MgCdS2 (R-3m): setting the band gap by way of the strain along [11-20] under uniaxial stress

Using PBE+D4 in CP2K, we look for the strain along [11-20] under uniaxial stress that brings the band gap of MgCdS2 (R-3m) to 1.33 eV, within 0.01 eV. Keep in mind, though, that runs are possible at -2.4, -1.6, -0.8 and 0 % and nowhere in between.

Beginning at 0 %, the result is 1.40 eV. The first run lay at the limit of the available settings, and its value is too high. Of the settings left, −0.8 % is taken next. The result is 1.37 eV. Drawing a straight line through the last two points puts the target near −1.87 %, so we go to −1.6 %, the closest available setting, and get 1.33 eV. That result is within the tolerance, and the search ends.